The search concerned 13 crystals of space group C2. A volume per atom of 12.3 Å³, with a tolerance of 0.5 Å³, was to be found, and the candidates were calculated one at a time at the PBE level with CP2K.

The mean atomic mass was available for every candidate in advance and is tabulated below.

```
candidate,mean atomic mass (u)
LuYSi2O7,39.3
Al3Mo3Si2Ge,55.3
Zr2TeS3,67.7
NbNiSi2Ge2,58.8
ScInSi2O7,29.8
Zn6TeSe3S2,68.4
LaScTa2O8,56.1
ZrRuSi2Ge2,65.6
Ti2GaSeS2,51.4
Na2TaNbO6,41.6
Si2CO6,18.2
BaTi2O5,39.1
Li4YSbO6,27.9
```

In earlier results for crystals of space group C2, candidates with a higher mean atomic mass mostly showed a larger volume per atom as well. The search is directed accordingly.

A first calculation for Al3Mo3Si2Ge gave 14.7 Å³. The value exceeds the target. Accordingly, Ti2GaSeS2, whose mean atomic mass is lower at 51.4 u, was calculated next and yielded 17.2 Å³. The result for Ti2GaSeS2 moved away from the target, contrary to the rule of thumb. The mean atomic mass is therefore not the only factor, and the search was continued. Since the last result was too high, a candidate with a lower mean atomic mass was taken. For BaTi2O5 (39.1 u), 13.3 Å³ was obtained. A result above the target was obtained, so ScInSi2O7 was selected, having a lower mean atomic mass of 29.8 u. The calculation gave 12.1 Å³. This crystal meets the tolerance and is recorded as the result of the search, which required four runs.